### Screening crystals of space group Pmm2 by minimum optical phonon frequency

The question here is which of 10 crystals of space group Pmm2 has a minimum optical phonon frequency of 26 cm⁻¹, within 4 cm⁻¹. The minimum optical phonon frequency is calculated one candidate at a time with PET-OMat-S in UPET. From previous calculations, the bulk modulus is known for all of the candidates. These values are collected in the table.

```
candidate     bulk modulus (GPa)
MnFeCo3Ni3                 170.8
AlGa3P3N                    90.5
MgCdSeS                     48.8
BaTiTe2H2                   53.8
AlGaBiP                     52.6
GaCu6Bi                     95.2
VWC2                       337.1
TiWGe2                     154.9
Al4Ni2IrRu                 182.8
Ga4In4Sb5As3                43.9
```

The choice of candidates was guided by a trend seen in earlier results for crystals of space group Pmm2: those with a higher bulk modulus mostly have a higher minimum optical phonon frequency. Starting with AlGaBiP, the minimum optical phonon frequency comes out as 63 cm⁻¹. Since the result is above the target, a crystal with a lower bulk modulus is chosen next. This is Ga4In4Sb5As3, whose bulk modulus is 43.9 GPa, and it gives 28 cm⁻¹. The result is within the tolerance, which means this crystal is the answer, found after two runs.